My question here is which of 13 crystals of space group Pmmm reaches a maximum atomic spin moment of 3.16 μB, with a tolerance of 0.08 μB. I answered it by calculating candidates one after another with PBEsol in the unnamed plane-wave code.

For each candidate I already have the mean nearest-neighbour distance from previous calculations, which the following table lists.

```json
[
  {"candidate": "CoNiRu2", "mean nearest-neighbour distance (Å)": 2.551},
  {"candidate": "InFe3Rh4", "mean nearest-neighbour distance (Å)": 2.564},
  {"candidate": "MnNi2Pd", "mean nearest-neighbour distance (Å)": 2.502},
  {"candidate": "MnGaNiRh", "mean nearest-neighbour distance (Å)": 2.543},
  {"candidate": "MnMoB4", "mean nearest-neighbour distance (Å)": 1.914},
  {"candidate": "InFe3Co2Ir2", "mean nearest-neighbour distance (Å)": 2.522},
  {"candidate": "MnFe3Ni2Pt2", "mean nearest-neighbour distance (Å)": 2.540},
  {"candidate": "Fe2Co3Ni3", "mean nearest-neighbour distance (Å)": 2.451},
  {"candidate": "InFe3Ir4", "mean nearest-neighbour distance (Å)": 2.576},
  {"candidate": "Fe2Ni4PdIr", "mean nearest-neighbour distance (Å)": 2.488},
  {"candidate": "HfNbVMoO8", "mean nearest-neighbour distance (Å)": 1.991},
  {"candidate": "InFe3Co4", "mean nearest-neighbour distance (Å)": 2.430},
  {"candidate": "Fe2CoNi4Pd", "mean nearest-neighbour distance (Å)": 2.469}
]
```

In earlier results for crystals of space group Pmmm, the mean nearest-neighbour distance and the maximum atomic spin moment have mostly risen together, a larger mean nearest-neighbour distance going with a larger maximum atomic spin moment. I follow this trend in picking the next candidate.

A first calculation, for Fe2Co3Ni3, gives 2.70 μB.

The result is below the target. Moving to a larger mean nearest-neighbour distance, I took InFe3Rh4, at 2.564 Å, which gives 3.16 μB.

This crystal is the one sought, and two runs were enough to find it.